The question addressed here is at which biaxial strain in the (0001) plane the volume per atom of Zr2SN2 (P-3m1) comes to 14.50 Å³, allowing a deviation of 0.03 Å³. Calculations with PBEsol, run in GPAW 26.7.0, are used to answer it. The settings available for runs are -1, 0, +1 and +2 %, and each run uses exactly one of them.

The first run, at −1 %, gives 13.99 Å³. The value so far was too low, and since stretching a crystal usually gives it more volume, the search moved to +1 %, which gave 14.34 Å³. According to a linear estimate based on the last two runs, the target is reached at about +1.9 %. The nearest available setting is +2 %, where the result is 14.51 Å³. That result lies close enough to the target of 14.50 Å³, and no further runs were needed.